## Setting the pressure to reach a chosen elastic constant C11 in Ag (fcc)

We want to find the pressure at which the elastic constant C11 of Ag (fcc) reaches 183.15 GPa, within 3.00 GPa. We answer this with calculations using PBEsol in Quantum ESPRESSO 7.5. Only the following settings are possible for the runs: 0, 3, 6 and 9 GPa.

The first result, at 3 GPa, is 165.56 GPa. That is too low. To find out which way to go, we make a second run at 9 GPa. The result is 202.63 GPa. A straight line through the last two runs reaches the target at about 5.8 GPa. The nearest setting we can use is 6 GPa. It gives 184.41 GPa. This is within the tolerance of the target, so the search ends.